## Exercise: the volume per atom of Si (diamond) as a function of the biaxial strain in the (111) plane

Suppose we need Si (diamond) with a volume per atom of 20.87 Å³, within 0.08 Å³. Which biaxial strain in the (111) plane achieves this? Calculations with r2SCAN in VASP will tell. Calculations are available only at the following settings: -2.4, -1.2, 0, +1.2 and +2.4 %.

At 0 %, the first result is 20.12 Å³. So far the result is too low. We know that stretching a crystal usually gives it more volume. Following that, the next run uses +1.2 % and yields 20.51 Å³.

A straight line through the last two runs reaches the target at about +2.3 %. The nearest available setting is +2.4 %, which gives 20.91 Å³. That value lies close enough to the target of 20.87 Å³, and the search stops after three runs.